The task: find, among 12 crystals of space group Imm2, a crystal whose maximum zone-centre phonon frequency without LO shift comes within 20.00 cm⁻¹ of 657.95 cm⁻¹. UPET 0.3.1 computes one candidate after the other with PET-OMat-S. The following table gives the known mean atomic mass of each candidate.

| candidate | mean atomic mass (u) |
|---|---|
| Ga2InSbN2 | 67.34 |
| Ca2MgCdPd | 64.66 |
| Ga2SbAsP2 | 66.35 |
| B3SbAsP | 43.35 |
| HfCrN2 | 64.62 |
| HfMoN2 | 75.61 |
| Sc3AlInN5 | 34.67 |
| CoIrRuSi6 | 57.86 |
| SbAsTe2Se | 106.17 |
| CoPdPt | 120.14 |
| HfWN2 | 97.59 |
| LaZnCu | 89.28 |

The search draws on a trend in earlier results for crystals of space group Imm2. Those with a higher mean atomic mass mostly show a lower maximum zone-centre phonon frequency without LO shift.

1. For Ga2InSbN2, the first candidate, the calculation returns 601.27 cm⁻¹.
2. The result falls short. The next candidate, CoIrRuSi6, has a lower mean atomic mass of 57.86 u and yields 432.40 cm⁻¹.
3. The result for CoIrRuSi6 moves away from the target, against the rule of thumb, so the mean atomic mass is not all that counts. The search continues. Since the value lies below the target, we choose Sc3AlInN5 for its lower mean atomic mass, 34.67 u. Its result is 661.65 cm⁻¹.

With that, the search finds its crystal and ends.